Problem: which of 10 crystals of space group P4/mmm has a density of 4.3 g/cm³, within 0.4 g/cm³? The density is calculated with r2SCAN in the unnamed plane-wave code, one candidate at a time.

The mean atomic mass of each candidate is already known:

```
candidate  mean atomic mass (u)
Hf3WC4                    95.92
ZnCo2Si                   52.83
Li2MgSn                   39.22
Ba2NbBiO6                 67.25
Y2Sc2O                    56.74
TaW2Mo3                  139.41
TiAlAg2                   72.65
ZrSnPb2O6                 72.03
NiIr3                    158.84
MgZn3P2S                  44.92
```

For crystals of space group P4/mmm, earlier results suggest that a higher mean atomic mass mostly comes with a higher density. The candidates are picked with this in mind.

The search begins with Li2MgSn, which gives 3.4 g/cm³.

Too low. Next is MgZn3P2S, chosen for its higher mean atomic mass of 44.92 u, and it gives 4.0 g/cm³.

This is the crystal that was looked for, so the search ends here.